The question here is which of 9 crystals that contain chlorine has a formation energy of -1.7530 eV/atom, within 0.0600 eV/atom. The formation energy is calculated one candidate at a time with PBEsol in Quantum ESPRESSO.

Previous calculations have established the volume per atom of each candidate. These values are collected here.

| candidate | structure | volume per atom (Å³) |
|---|---|---|
| K3Na2Cl5 | Immm | 26.95 |
| FeCuCl4 | Cmmm | 20.03 |
| Li6BrClO2 | P4/mmm | 11.77 |
| Na2ScH4ClO4 | P4/nmm | 12.92 |
| CsMgCl3 | R-3m | 26.80 |
| Co4AsC2Cl | P-6m2 | 10.56 |
| Cs3RbCl4 | Im-3m | 32.64 |
| ZrAsN2Cl | I-4m2 | 16.31 |
| Cs2ScCuCl6 | P-3m1 | 26.74 |

For crystals that contain chlorine, previous results indicate that the formation energy is mostly lower where the volume per atom is larger. This trend is used to choose candidates. The first candidate is Cs3RbCl4, and its formation energy comes out as -1.9966 eV/atom. That is below the target, so we choose K3Na2Cl5, whose volume per atom of 26.95 Å³ is smaller. It gives -1.9210 eV/atom. Following a straight line through the last two results, the target should lie near a volume per atom of 14.31 Å³. The closest remaining candidate, Na2ScH4ClO4 at 12.92 Å³, gives -1.7661 eV/atom. It matches the target of -1.7530 eV/atom within the tolerance, and the search stops after three runs.